Runs with r2SCAN in GPAW 26.7.0 are used to determine the pressure at which ReB2 (P6_3/mmc) has a lattice parameter a of 2.8957 Å, within 0.0009 Å. Runs can be carried out at 0, 1.5, 3 and 6 GPa, and nowhere in between.

The search begins at 0 GPa, which gives 2.9010 Å. At this stage the result is too high. It is known that pressure usually shortens the lattice parameters, so the search moved to 3 GPa, which gave 2.8916 Å.

A straight line through the last two runs reaches the target at about 1.7 GPa. The nearest available setting is 1.5 GPa, which gives 2.8963 Å. That is close enough to the target of 2.8957 Å, and the search stops after three runs.